Selecting from crystals that contain silicon by band gap

Sought among 11 crystals that contain silicon: a band gap of 7.9 eV, within 0.3 eV. Candidates are calculated one at a time with HSE06 in VASP.

The candidates with their known mean atomic mass:

```json
[
  {"candidate": "SiS2", "structure": "Ibam", "mean atomic mass (u)": 31},
  {"candidate": "Si3Ge", "structure": "P-4m2", "mean atomic mass (u)": 39},
  {"candidate": "Ca2Si", "structure": "antifluorite", "mean atomic mass (u)": 36},
  {"candidate": "Mg2ZrSi2", "structure": "P4/mmm", "mean atomic mass (u)": 39},
  {"candidate": "SiO2", "structure": "I-42d", "mean atomic mass (u)": 20},
  {"candidate": "SiO2", "structure": "P4_32_12", "mean atomic mass (u)": 20},
  {"candidate": "SiO2", "structure": "P6_322", "mean atomic mass (u)": 20},
  {"candidate": "SiGe", "structure": "wurtzite", "mean atomic mass (u)": 50},
  {"candidate": "SiO2", "structure": "P4_2/nmc", "mean atomic mass (u)": 20},
  {"candidate": "SiTe2", "structure": "R3m", "mean atomic mass (u)": 94},
  {"candidate": "SiC", "structure": "zinc blende", "mean atomic mass (u)": 20}
]
```

Among crystals that contain silicon, those with a higher mean atomic mass have mostly had a smaller band gap in earlier results, which guides the search. For Si3Ge, the first candidate, band gap is 1.0 eV. Since the result falls short, the next pick has a lower mean atomic mass: SiO2 (I-42d) at 20 u, yielding 7.7 eV. SiO2 (I-42d) meets the target with 7.7 eV, after two runs.